Using optB88-vdW in Quantum ESPRESSO 7.5, I look for the strain along [010] under uniaxial stress at which MoO3 (P2_1/m) reaches a band gap of 1.907 eV, within 0.009 eV. The geometries come from an earlier relaxation with rVV10. The settings I can compute are limited to -0.8, 0, +0.8 and +1.6 %.

The first run, at +0.8 %, gives 1.786 eV.

That is too low, and one run does not show which way to go, so I try +1.6 %. It gives 1.723 eV.

A straight line through the last two runs reaches the target at about -0.74 %. The nearest available setting is -0.8 %, which gives 1.902 eV.

The value is close enough to 1.907 eV, so I end the search after three runs.